### Target ionisation energy within films with (110) faces: candidate search

The search covers 9 films with (110) faces, with a target ionisation energy of 4.2 eV and a tolerance of 0.1 eV. Calculations are made with LDA in SIESTA 5.4.2, one candidate at a time. Prior to these calculations, the structures had been relaxed with PBE. For each candidate, the band gap from previous calculations is shown in the table below.

| candidate | crystal structure | film | band gap (eV) |
|---|---|---|---|
| ZrHfO4(110) | I4_1/a | 7.2 Å | 3.490 |
| MgSnAs2(110) | I-42d | 6.5 Å | 0.490 |
| Si(110) | Ia-3 | 9.4 Å, H-capped | 0.520 |
| GaCuSe2(110) | I-42d | 4.0 Å | 1.867 |
| Sc2InN3(110) | I4/mmm | 4.6 Å | 0.841 |
| HfSiO4(110) | I4_1/amd | 9.4 Å | 4.189 |
| Na2LiGaAs2(110) | Cmce | 9.2 Å | 0.643 |
| GeSn(110) | zinc blende | 4.4 Å, H-capped | 1.436 |
| HfC(110) | zinc blende | 7.1 Å | 0.319 |

For films with (110) faces, earlier calculations indicate that the ionisation energy is mostly higher where the band gap is larger. Candidates are selected with this in mind.

The first candidate is HfC(110), with an ionisation energy of 3.3 eV. This is too low, so a crystal with a larger band gap is taken next: GeSn(110), with 1.436 eV. It gives 5.0 eV. A straight line through the last two points meets the target at a band gap of about 0.910 eV. The nearest remaining crystal is Sc2InN3(110) (0.841 eV), which gives 4.2 eV. This crystal is therefore the one that was sought, and the search ends.